## Finding a target volume per atom among crystals of space group R-3m

Among 13 crystals of space group R-3m, I looked for one with a volume per atom of 10.245 Å³ to within 0.800 Å³, running PET-OMAD-S in UPET on one candidate after the other.

Here is the mean atomic mass for all candidates, which was known beforehand.

| candidate | mean atomic mass (u) |
|---|---|
| ZrTiGe2 | 71.09 |
| RbInSe2 | 89.56 |
| HgPbTe2 | 165.75 |
| Ba2CuIO2 | 82.85 |
| Tl2Ni3S2 | 92.71 |
| CuAg3O2 | 69.86 |
| La2ZnAlAg4 | 100.21 |
| K4HgP2 | 59.85 |
| Ba3P2O8 | 46.30 |
| Zr2VB6 | 33.14 |
| Y2PN | 55.70 |
| AlW3 | 144.63 |
| HfTi4N5 | 44.00 |

Among crystals of space group R-3m, a higher mean atomic mass has mostly gone with a larger volume per atom in earlier results, so the next candidate is chosen accordingly. The first candidate is AlW3, with a volume per atom of 15.473 Å³. To bring the value down, the next candidate has a lower mean atomic mass: La2ZnAlAg4 (100.21 u). The result is 21.742 Å³. Against the rule of thumb, La2ZnAlAg4 took the value further from the target. Clearly the mean atomic mass does not decide everything, and the search continues. To bring the value down, the next candidate has a lower mean atomic mass: HfTi4N5 (44.00 u). The result is 9.711 Å³. With this result inside the tolerance, the search is complete after three runs.